The question for AlGaAsP (Pmm2) is this: at which strain along [010] under uniaxial stress does its band gap come to 1.464 eV, within 0.010 eV? Calculations with rSCAN in GPAW will tell us. The only settings at which we can run the calculation are -2.4, -1.6, -0.8 and 0 %.

At 0 %, the first calculation gives a value of 1.600 eV. A value that is too high at an end of the range tells us which way to go, since settings exist on one side only. The next step is -0.8 %, and this run gives 1.531 eV.

The straight line through the two most recent runs crosses the target at about -1.58 %. Taking the closest available setting, -1.6 %, we find 1.459 eV. This meets the target of 1.464 eV within the tolerance, which brings the search to an end.